The question is which of 14 crystals of three elements has a band gap of 1.3 eV, within 0.2 eV. To answer it, the band gap is calculated with HSE06 in VASP, one candidate after the other. All geometries had been relaxed with PBE prior to the calculations reported here.

The known values of the mean atomic mass for all candidates are as follows.

```
candidate  structure  mean atomic mass (u)
HfMnO3           R-3                  56.3
HfSi5C6           Pm                  32.6
AlGaO3           R3c                  28.9
SrZrO3          Pnma                  45.4
Na2MnCl4        Pbam                  34.7
MgZn3O4        Pm-3m                  35.6
BaSbCl            Cc                  98.2
TiSn3O8         Immm                  44.3
Hf3TiS8        P-4m2                  70.0
Hg2SeS          R-3m                 128.1
VCrO4           Cmcm                  27.8
Al3BSb4        P-43m                  72.3
LaSbO3        P2_1/m                  61.7
ScAlO3            Cm                  24.0
```

For crystals of three elements, earlier results suggest that the mean atomic mass and the band gap tend to move in opposite directions. Candidates with a higher mean atomic mass are therefore expected to have a smaller band gap.

The search begins with Al3BSb4. Its band gap is 0.6 eV. The result lies below the target. The next candidate therefore has a lower mean atomic mass: HfMnO3, at 56.3 u, which gives 4.8 eV. A linear estimate from the last two results places the target near a mean atomic mass of 69.6 u. The closest remaining candidate is Hf3TiS8 (70.0 u), which yields 1.2 eV. The result is close enough to 1.3 eV, so this crystal is the one the search was looking for.